A crystal with a set density, chosen from crystals of three elements

Among 11 crystals of three elements, the aim is to find a crystal with a density of 2.691 g/cm³, within 0.100 g/cm³. The calculations use PBE+D3(BJ) in SIESTA 5.4.2 and treat one candidate at a time.

The table below gives the known mean atomic mass of each candidate.

```
candidate  structure  mean atomic mass (u)
LaAlO3          R-3c                 42.78
ZnIn2Se4       I-42m                 87.27
CaLi4N2     I4_1/amd                 13.69
AlAgTe2        I-42d                 97.51
AlB3P4         P-43m                 22.91
ZnCd3S4           Cm                 66.36
SiP2O7        P2_1/c                 20.20
AlBP2          P-4m2                 24.93
Li2CuBr3       P-3m1                 52.86
Mg3Ag2Se4      P-43m                 67.17
Al4Sb3As       P-43m                 68.52
```

Since earlier results for crystals of three elements show a higher mean atomic mass mostly going with a higher density, the mean atomic mass is used to guide the choice.

Starting with Mg3Ag2Se4, the calculation gives 4.358 g/cm³.

The result is too high. Turning to a lower mean atomic mass, the next candidate is AlBP2 (24.93 u), which gives 2.616 g/cm³.

The crystal therefore meets the condition, and no further candidates need to be checked.